Selecting among films with (100) faces by minimum direct gap

Among 13 films with (100) faces, the one with a minimum direct gap of 3.082 eV, within 0.100 eV, was sought by calculating one candidate after another with PBE in Quantum ESPRESSO. The table below lists the mean nearest-neighbour distance of each candidate, as known from earlier calculations.

```
candidate       crystal structure    film  mean nearest-neighbour distance (Å)
Zn2CdO3(100)                   C2   5.1 Å                                 1.96
Bi2SeO2(100)               I4/mmm   3.9 Å                                 2.29
BaSeO4(100)                  Pnma   4.6 Å                                 1.85
ZnSiO3(100)                  C2/m   5.9 Å                                 1.73
AlIn2N3(100)               Cmc2_1  10.3 Å                                 1.98
LiGeBO4(100)                  I-4  11.4 Å                                 1.58
ScGaO3(100)                  C2/m   6.3 Å                                 1.90
HfTiO4(100)                Pmn2_1   3.9 Å                                 1.84
Mg5ZnO6(100)                 C2/m  13.6 Å                                 2.08
Rb2S3(100)                 Cmc2_1   7.6 Å                                 2.57
Na4ZrCO6(100)                  C2   9.3 Å                                 1.83
TiO2(100)                P4_2/mnm   9.3 Å                                 1.85
SnPb4SeS4(100)               I4mm   8.5 Å                                 2.76
```

Since earlier results for films with (100) faces mostly pair a larger mean nearest-neighbour distance with a smaller minimum direct gap, candidates were chosen with this in mind. For AlIn2N3(100), the first candidate, the calculated minimum direct gap is 0.776 eV. The value is too low, which points to a crystal with a smaller mean nearest-neighbour distance, and LiGeBO4(100), whose mean nearest-neighbour distance is 1.58 Å, yields 3.483 eV. A straight line through the last two results puts the target at a mean nearest-neighbour distance of about 1.64 Å. Of the candidates left, ZnSiO3(100) comes nearest, at 1.73 Å, and it gives 3.031 eV. This is the crystal the search was looking for, so no further candidates were examined.